Biaxial strain in the (001) plane as a control on the density of Si5GeN8 (Pm)

This search targets a density of 3.543 g/cm³, within 0.007 g/cm³, for Si5GeN8 (Pm). The variable is the biaxial strain in the (001) plane, and PET-OMAD-S calculations in UPET 0.3.1 supply each value. Runs are available at -1.5, -0.75, 0, +0.75 and +1.5 % and at no other settings.

We begin at 0 % and obtain 3.575 g/cm³. The current result is too high, and stretching a crystal usually lowers its density. The next run therefore uses +1.5 % and yields 3.511 g/cm³. The linear estimate from the last two runs points to about +0.75 %. We run the nearest available setting, +0.75 %, and obtain 3.542 g/cm³. This meets the target of 3.543 g/cm³ within the tolerance, so no further runs are needed.